The question was what share of N replaced by As brings the lattice parameter c of NbN (I4_1md) to 11.010 Å, give or take 0.050 Å. I searched for the answer with r2SCAN in VASP. I can't choose the setting freely. The runs can be done at 0, 25, 50, 75 and 100 % and at no other values.

My first run, at 75 %, gave 11.452 Å. That is too high, and from one run I couldn't tell which way to go, so I tried 50 % next. It gave 11.024 Å. This is close enough to 11.010 Å, and the search ended with that run.